This search looks for the biaxial strain in the (0001) plane that gives MoS2 (P6_3/mmc) a band gap of 1.250 eV, within 0.007 eV. Each run is a calculation with G0W0@LDA in ABINIT. Before these calculations, the structures had already been relaxed with PBE+D3(BJ). Runs were possible at a fixed set of values, namely -2, -1, 0, +1 and +2 %.

The search begins at −2 %, which gives 1.286 eV. The first run sat at one end of the range of settings, and its result came out too high. That leaves settings on one side only. The next run, at −1 %, gives 1.274 eV. Following a straight line through the last two points leads to about +1.0 %. The nearest setting on offer is +1 %, and it yields 1.230 eV. A linear estimate from the last two runs puts the target near +0.1 %. We run at 0 %, the nearest setting. The result is 1.247 eV. That is within the tolerance, so the search ends here.